This search covers 14 films that contain antimony. The target is a surface energy of 0.43 J/m², within 0.05 J/m², calculated with LDA in SIESTA for one candidate at a time. The mean nearest-neighbour distance of every candidate is known from previous calculations and is tabulated as follows.

```
candidate        crystal structure    film  mean nearest-neighbour distance (Å)
Ca4SbPO(100)                  I4mm   4.5 Å                                2.471
NiSb(10-10)              NiAs type   6.9 Å                                2.494
SbO2(001)                     C2/c  11.7 Å                                2.036
TiGaSb(100)                   Fdd2   3.9 Å                                2.592
InSb(110)              zinc blende   9.1 Å                                2.800
VGe2Sb(11-20)                  R3m   5.5 Å                                2.502
GaSb(110)              zinc blende   4.3 Å                                2.597
K5Ba2Sb3(100)               I4/mmm  11.6 Å                                3.408
Li2RuSb2(010)                 Cmcm  14.0 Å                                2.710
ZnSiSb2(11-20)                P3m1   4.3 Å                                2.511
MnNiSb(110)           half-Heusler  10.3 Å                                2.443
ScSb(001)                rock salt  11.5 Å                                2.845
GaInBiSb(11-20)                R3m   4.5 Å                                2.686
MnPtSb(110)           half-Heusler  11.0 Å                                2.589
```

For films that contain antimony, previous results indicate that the surface energy is mostly lower where the mean nearest-neighbour distance is larger. Candidates are chosen accordingly.

First, MnNiSb(110) is calculated, giving 1.72 J/m².

As the value is above the target, K5Ba2Sb3(100) is tried next, having a larger mean nearest-neighbour distance (3.408 Å). It yields 0.43 J/m².

With the target at 0.43 J/m², this result is close enough, and the search concludes with this crystal.